At which share of Sb replaced by As does the density of GaSb (zinc blende) reach 5.241 g/cm³, to within 0.008 g/cm³? Calculations with SevenNet-0 in SevenNet answer this. No setting other than 0, 25, 50, 75 and 100 % can be run.

The search begins at 25 %, which gives 5.255 g/cm³. The value is above the target. With only one run the direction is unclear, so 75 % is tried next, giving 5.158 g/cm³. The results at 25 % and 75 % bracket the target. At 50 %, between them, the value is 5.217 g/cm³. The search ends without a match. 25 % and 50 % are neighbours among the available settings, and their results bracket 5.241 g/cm³, yet both fall outside the tolerance. The closer one is 25 %, with 5.255 g/cm³. Linear interpolation puts the target at about 34 %.

Table of runs, in order of calculation.

```
share replaced (%)	density (g/cm³)
25	5.255
75	5.158
50	5.217
```